### Setting the band gap of ZnSe (P6_3mc) by strain along [11-20] under uniaxial stress

This search determines the strain along [11-20] under uniaxial stress that brings the band gap of ZnSe (P6_3mc) to 1.227 eV (tolerance 0.004 eV). Each run is a PBEsol calculation in Quantum ESPRESSO 7.5. Runs are available only at -2.4, -1.6, -0.8 and 0 %.

The first run, at 0 %, gives 1.252 eV.

With the first run at an end of the range and its result too high, the remaining candidates lie on one side. -0.8 % is run next and gives 1.226 eV.

The value falls inside the tolerance, and the search ends here.

The exact target of 1.227 eV would lie near -0.769 %, judging by interpolation between runs.